Choosing the thickness of a film with (10-10) faces that gives NbMo2 (P-3m1) its target work function

Which thickness of a film with (10-10) faces gives NbMo2 (P-3m1) a work function of 3.943 eV, within 0.004 eV? Runs with r2SCAN in GPAW settle this. The runs are restricted to 3.9, 7.7, 11.6 and 15.5 Å, and no other settings are available.

The first run, at 7.7 Å, gives 3.999 eV. The result is too high. To find the direction a second run is needed: at 15.5 Å it gives 3.945 eV. This is within the tolerance of the target, so the search ends here.